# Tuning the volume per atom of HfSiC2 (P-4m2) by strain along [100] under uniaxial stress

For HfSiC2 (P-4m2), the question is which strain along [100] under uniaxial stress gives a volume per atom of 12.901 Å³, with a tolerance of 0.010 Å³. The runs use PBEsol in VASP. Calculations are available only at -3, -2, -1 and 0 %.

Starting at -1 %, the result is 12.860 Å³. So far the value is too low. It is known that stretching a crystal usually gives it more volume, and this points to 0 % as the next setting. The calculation there gives 12.928 Å³. The search ends without a match. Between -1 % and 0 %, two adjacent settings, the result crosses the target of 12.901 Å³, although neither comes within the tolerance. Of the two, 0 % comes closest with 12.928 Å³. Interpolating linearly gives a setting of about -0.4 %.